This section determines the share of Ge replaced by Si at which PdGe (Pnma) attains a volume per atom of 14.936 Å³, within 0.060 Å³, using PBEsol calculations carried out in GPAW. Calculations are available at 0, 25, 50, 75 and 100 % and at no other settings.

Starting at 25 % gives a value of 15.515 Å³.

Too high as it stands, the result leaves open which direction to take, so a second calculation follows at 75 %. It yields 14.899 Å³.

That is close enough to the target of 14.936 Å³, so no further run is needed.

An interpolation between the runs places the exact value of 14.936 Å³ at about 72.0 %.